In this exercise we ask at which share of Sn replaced by Ge the volume per atom of ZnCdSn2O6 (R3) reaches 10.639 Å³, within 0.080 Å³. We answer it with PBEsol calculations in VASP. The available settings are limited to 0, 25, 50, 75 and 100 %.

The first run, at 0 %, gives 12.202 Å³. We began at one end of the range and got a value above the target. The search can only continue in one direction now. Trying 25 % gives 11.804 Å³. Drawing a straight line through the last two points, we expect the target near 98 %. We run the closest setting, 100 %, and get 10.677 Å³. The result falls within the tolerance, so the search is finished after three runs.